## Choosing the pressure that gives TiSiPb2O6 (P4/mmm) a wanted mean nearest-neighbour distance

The question is at which pressure the mean nearest-neighbour distance of TiSiPb2O6 (P4/mmm) reaches 2.0213 Å, within 0.0020 Å. Calculations with MACE-MPA-0 in MACE answer it. Calculations are available only at 0, 2.5, 5 and 7.5 GPa.

The first setting tried is 0 GPa. The calculation gives 2.0423 Å. The last value was too high. It is known that pressure usually brings the atoms closer together. We therefore try 2.5 GPa. With this setting the result is 2.0337 Å.

By a linear estimate, the target lies at about 6.1 GPa. We take the nearest available setting, 5 GPa. The result is 2.0255 Å. The direction was right, but the step was too short. We go further, to 7.5 GPa. This gives 2.0178 Å. No available setting meets the target. The results for 5 GPa and 7.5 GPa lie on either side of 2.0213 Å. Both miss the tolerance. The closest is 7.5 GPa, which gives 2.0178 Å. Straight-line interpolation puts the target at about 6.4 GPa.